**Tuning the bulk modulus of Si3Sn (P3m1) by share of Sn replaced by Ge**

At what share of Sn replaced by Ge does the bulk modulus of Si3Sn (P3m1) reach 73 GPa, within 1 GPa? To be settled by PBEsol calculations in the unnamed code. We are restricted to 0, 33.3, 66.7 and 100 %. Any other setting cannot be run.

The first calculation, at 33.3 %, comes out at 78 GPa. The value is too high, but a single run gives no direction. Tried 66.7 % next and got 83 GPa. The value moved the wrong way. Switched to the opposite side, 0 %, which gives 73 GPa. This is close enough to 73 GPa, so the search ends here, after three runs.